# Selecting among crystals of space group Cm that contain sulfur by transverse speed of sound

The search covers 12 crystals of space group Cm that contain sulfur, looking for a transverse speed of sound of 2.872 km/s with a tolerance of 0.050 km/s. Each candidate is calculated separately with PET-OMat-S in UPET.

Earlier calculations give the volume per atom of each candidate, listed in the table below.

| candidate | volume per atom (Å³) |
|---|---|
| Zn2Cd3Te2Se2S | 28.678 |
| ZnGaCuS3 | 19.507 |
| MnZnS2 | 21.174 |
| GaCdCuS3 | 21.260 |
| Ga2In2Te5S | 34.064 |
| Mg3Zn3Se5S | 24.640 |
| MgPb4SeS4 | 25.851 |
| CdPbSeS | 30.431 |
| ZnBeTeS | 21.152 |
| Cd6Te3SeS2 | 31.588 |
| Zn2Cd9HgS12 | 25.156 |
| Cd6SeS5 | 26.768 |

For crystals of space group Cm that contain sulfur, earlier results link a larger volume per atom with a lower transverse speed of sound in most cases, which indicates where to look next.

For Cd6Te3SeS2, the first candidate, the result is 1.641 km/s.

With the result below the target, the search moves to a smaller volume per atom and takes MnZnS2 (21.174 Å³), which gives 2.547 km/s.

This is too low, so a crystal with a smaller volume per atom is next: ZnGaCuS3, with 19.507 Å³. It gives 2.868 km/s.

This is the crystal sought, and the search ends.